Our aim is to tune the thickness of a film with (11-20) faces until the electron affinity of InN (wurtzite) equals 4.94 eV within 0.03 eV, with every step computed using PBE in GPAW. The settings available for the runs are limited to 3.6, 5.4, 7.2 and 9 Å.

The search opens with a run at 5.4 Å, and the result is 4.82 eV.

So far the value is below the target. To learn which way to go, we make a second run at 9 Å, and it returns 4.95 eV.

Since this is within the tolerance, no further runs are needed, and the search ends after two runs.